## Selecting among crystals that contain nickel by Debye temperature

Among 14 crystals that contain nickel, the one with a Debye temperature of 316.25 K, within 5.00 K, was sought by calculating one candidate after another with EAM in LAMMPS 22 Jul 2025. Known from earlier work, the volume per atom of each candidate appears in the table below.

| candidate | structure | volume per atom (Å³) |
|---|---|---|
| FeCoNi2 | Pmmm | 11.1 |
| Fe3Ni7PdPt | Pmmm | 11.7 |
| CoNi6Pd | P4/mmm | 11.5 |
| Co4Ni2Cu5Pt | Pmm2 | 11.5 |
| Ni2PdPt | Cmmm | 12.7 |
| Co2Ni5Pt | I4/mmm | 11.2 |
| Ta4Co7Ni | C2/m | 13.0 |
| CoNiCu2 | Pmmm | 11.4 |
| Fe2CoNi | P3m1 | 11.3 |
| Fe4CoNi4Pt | Pm | 11.4 |
| FeNiPdPt | P2/m | 12.8 |
| NiCu | P4/mmm | 11.3 |
| Al7Co2Ni2Cu4 | P3m1 | 15.1 |
| Ni3Pt | Cu3Au type | 11.4 |

For crystals that contain nickel, previous results indicate that the Debye temperature is mostly lower when the volume per atom is larger, and the search made use of this.

Starting with CoNiCu2, the calculation yields 408.45 K.

Since the result lies above the target, the next candidate has a larger volume per atom. It is Ta4Co7Ni, at 13.0 Å³, and it gives 335.02 K.

The value is too high, which points to a crystal with a larger volume per atom, and Al7Co2Ni2Cu4, whose volume per atom is 15.1 Å³, yields 292.43 K.

Taken together, the results so far and the rule guiding the search place the sought crystal at a volume per atom between 13.0 Å³ and 15.1 Å³. None of the untried candidates falls in that interval, so the search ends here without a match. The nearest result was that of Ta4Co7Ni, at 335.02 K.